**Matching a required density of states near the Fermi level within crystals of space group P-4m2**

Objective: identify which of 10 crystals of space group P-4m2 has a density of states near the Fermi level of 1.193 states/eV per atom, within 0.020 states/eV per atom. The density of states near the Fermi level is calculated with PBEsol in VASP 6.6.1, one candidate at a time. Known volumes per atom of the candidates, from earlier calculations, are as follows.

```
candidate,volume per atom (Å³)
CrCuTe2,26.0
Fe3Ni3Pt2,12.1
Ca2Sn3Pb3,27.3
Sc2Al3Pd3,16.1
HfAlTlAs2,26.1
Ca3Hf3Ge2C2,19.1
Li2CrSe2,20.4
Mn2NCl,14.2
Mn3Al2Co3,11.5
SiGe2C,16.3
```

Among crystals of space group P-4m2, volume per atom and density of states near the Fermi level mostly move in opposite directions in earlier results: a larger volume per atom goes with a lower density of states near the Fermi level. The search uses this.

The first candidate is Li2CrSe2, with a density of states near the Fermi level of 0.412 states/eV per atom. The last value is too low. Moving to a smaller volume per atom, the next candidate is Fe3Ni3Pt2, with 12.1 Å³. It gives 0.981 states/eV per atom. The result is below the target, so the next candidate has a smaller volume per atom: Mn3Al2Co3, at 11.5 Å³. It gives 1.197 states/eV per atom. This is the crystal sought, and the search ends.